At which biaxial strain in the (001) plane does the minimum direct gap of Sb2S3 (Pnma) reach 1.415 eV, give or take 0.020 eV? Calculations with r2SCAN+D3(BJ) in the unnamed plane-wave code can answer that. Runs are possible at 0, +1.5, +3 and +4.5 %, and at no other settings.

To begin with, a run at +1.5 % gives 1.558 eV. That lies above the target. To see which way to go, a second run is made at +4.5 %, and it gives 1.263 eV. On a straight line through the last two points, the target sits at about +3.0 %. The closest setting available is +3 %, with a result of 1.405 eV. This is close enough to the target of 1.415 eV, and the search stops.

Here is the full list of runs, set out in the order in which they were made.

```
strain (%)	minimum direct gap (eV)
1.5	1.558
4.5	1.263
3	1.405
```